We look for the biaxial strain in the (001) plane at which W2MoO9 (Cmmm) has a minimum direct gap of 1.14 eV (to within 0.01 eV), using PBEsol in VASP 6.6.1. Runs can be performed at -4.5, -3, -1.5 and 0 %, but not at any intermediate setting.

At 0 %, the first result is 1.00 eV. The first run used an end setting of the range and gave a value that is too low, so only settings on one side remain. We therefore continue with −1.5 %, which gives 1.08 eV.

A linear estimate from the last two results points to about −2.6 %, so we run at −3 % and obtain 1.14 eV. This matches the target of 1.14 eV within the tolerance, so the search ends.